**Exercise: choosing among crystals that contain gallium by effective electron mass**

Among 10 crystals that contain gallium, we seek an effective electron mass of 0.448 mₑ, within 0.010 mₑ. Each trial is one optB88-vdW calculation in SIESTA. From earlier calculations, the candidates have the following values of minimum direct gap.

```
candidate         minimum direct gap (eV)
AlGaInP3 (P3m1)                      0.77
GaSe (R3m)                           0.50
ScGa2N3 (I-4m2)                      2.27
AlGa2N3 (I-4m2)                      2.32
AlGa2P3 (P6_3mc)                     1.50
ScGaN2 (R-3m)                        2.61
GaBN2 (R3m)                          3.29
YGaN2 (R-3m)                         1.59
GaAgO2 (R-3m)                        1.56
Ga3InSeS3 (P3m1)                     0.81
```

Guide: in earlier results for crystals that contain gallium, the effective electron mass is mostly larger where the minimum direct gap is larger.

Candidate 1 is AlGa2N3, which gives 0.198 mₑ. This is too low, so a crystal with a larger minimum direct gap comes next: GaBN2, with a minimum direct gap of 3.29 eV. It gives 0.447 mₑ. So GaBN2 is the crystal sought: 0.447 mₑ, found after two runs.